At which share of Zn replaced by Be does the band gap of ZnSe (zinc blende) come to 1.244 eV, within 0.100 eV? We answered this with PBEsol+D3(BJ) calculations in GPAW 26.7.0. The crystal structures had been relaxed beforehand with PBEsol. Only 0, 25, 50, 75 and 100 % are available as settings for the runs.

We started at 25 %. This gives 1.876 eV. This is too high. To find the direction, we made a second run at 75 %, which gives 2.727 eV.

Since the result moved away from the target, we tried 0 % instead. It gives 1.287 eV. The search stops here, since the result matches 1.244 eV within the tolerance.